Using LDA in SIESTA 5.4.2, we search for the thickness of a film with (010) faces at which the density of states near the Fermi level of TiWSi2 (P-6m2) lies within 0.009 states/eV per atom of 0.790 states/eV per atom. The calculations were done on structures relaxed beforehand with a separate method, PBE. We are restricted to the settings 4.5, 5.9, 7.4 and 8.9 Å, and no other runs can be performed.

Starting at 7.4 Å, we find 0.820 states/eV per atom. The value is above the target. Since one run alone does not show the direction, we try 5.9 Å next and obtain 0.917 states/eV per atom.

The last step went the wrong way, so we try 8.9 Å, on the other side. This gives 0.789 states/eV per atom. Since this is close enough to the target of 0.790 states/eV per atom, no further runs are needed.